Looking through crystals that contain oxygen for a target minimum direct gap

The goal here is to find, among 12 crystals that contain oxygen, a crystal with a minimum direct gap of 1.767 eV, within 0.100 eV. Each candidate is calculated separately with PW91 in SIESTA. Note the two steps: the structures were relaxed with PBE, and the properties were calculated afterwards with a different method.

For every candidate, the mean atomic mass is already known. It is given in the following table.

\begin{tabular}{lr}
\hline
candidate & mean atomic mass (u) \\
\hline
Ge2N2O (Cmc2\_1) & 37.85 \\
HfB2O5 (P2\_1/c) & 35.01 \\
SrLu2SnO6 (R32) & 65.23 \\
TaVO5 (P2\_1/m) & 44.56 \\
GeO2 (P3\_121) & 34.88 \\
BaSrZr2O6 (Fm-3m) & 50.34 \\
In2Cd3GeO8 (Cm) & 54.82 \\
HfTi3O8 (Pmmm) & 37.51 \\
AlInO3 (Cm) & 37.96 \\
BaCaYAsO6 (F-43m) & 43.72 \\
NaBiO2 (P4mm) & 65.99 \\
HfGe3O8 (Pmmm) & 43.70 \\
\hline
\end{tabular}

We can narrow the search with a trend seen in earlier results for crystals that contain oxygen: those with a higher mean atomic mass mostly have a smaller minimum direct gap.

The first candidate is GeO2, with a minimum direct gap of 3.208 eV. Since the result is above the target, we look for a higher mean atomic mass. TaVO5, at 44.56 u, gives 1.694 eV. The search ends here, as this crystal matches what we were looking for.